Search over 16 films that contain sodium for an electron affinity of 0.77 eV within 0.09 eV. Method: PBE in GPAW, one candidate per run. The table lists the band gap of every candidate, as known from earlier calculations.

```
candidate,crystal structure,film,band gap (eV)
Na2LiGaAs2(110),Cmce,13.9 Å,0.7
K2NaCl3(11-20),P-3m1,4.3 Å,4.5
Na2ClF(110),P4/mmm,10.6 Å,5.0
CsNa2BO3(100),Pmmn,11.7 Å,2.2
RbNaICl(110),P4mm,6.5 Å,4.1
Na4ZrCO6(100),C2,14.0 Å,2.9
NaS(10-10),P-62m,4.4 Å,1.1
Na2HgO2(100),I4/mmm,6.9 Å,0.9
Na3HF2(001),C2/m,19.0 Å,3.8
NaF(001),rock salt,7.0 Å,5.6
Na2MnCl4(010),Pbam,18.1 Å,2.1
Na3ScCl6(010),P2_1/c,7.2 Å,3.7
NaGeN(11-20),P6_3mc,9.3 Å,0.9
K4NaCl5(100),C2/m,19.1 Å,3.7
KNaSe(100),Pnma,8.1 Å,1.7
NaSbO3(10-11),R-3,4.5 Å,2.4
```

For films that contain sodium, earlier results link a larger band gap mostly to a smaller electron affinity. The next candidate is picked accordingly.

Start with NaS(10-10): 2.43 eV. To come down, the search turns to a larger band gap: Na3HF2(001) (band gap 3.8 eV) yields 0.79 eV. This crystal is therefore the answer, found after two runs.